Using Quantum ESPRESSO with PBEsol, we look for the pressure at which the mean nearest-neighbour distance of HfPbSO2 (P4/mmm) comes to 2.294 Å, to within 0.002 Å. Sampling is restricted to 0, 2.5, 5, 7.5 and 10 GPa, with nothing in between.

The search begins at 2.5 GPa, with a result of 2.306 Å. It is known that pressure usually brings the atoms closer together. With the current value too high, that points to 7.5 GPa, and the run there gives 2.282 Å. Following a straight line through the last two runs leads to about 5.0 GPa. At 5 GPa, nearest to that, the result is 2.293 Å. This falls within the tolerance, so the search for 2.294 Å ends with three runs.